**Finding the pressure that gives NbCl4 (C2/m) the wanted volume per atom**

We want to find the pressure at which NbCl4 (C2/m) has a volume per atom of 22.16 Å³, within 0.10 Å³. The runs are done with PBE+D3(BJ) in GPAW. Keep in mind that calculations are available only at 0, 0.5, 1 and 2 GPa, so the answer has to be one of these settings.

Starting at 0 GPa, we find 24.06 Å³. So far the result is too high. Recall that pressure lowers the volume per atom. Following that, we try 1 GPa next and obtain 22.91 Å³. A linear estimate from the last two points puts the target near 1.65 GPa. We take the closest setting, 2 GPa, and obtain 22.12 Å³. This meets the target of 22.16 Å³ within the tolerance, so no further runs are needed.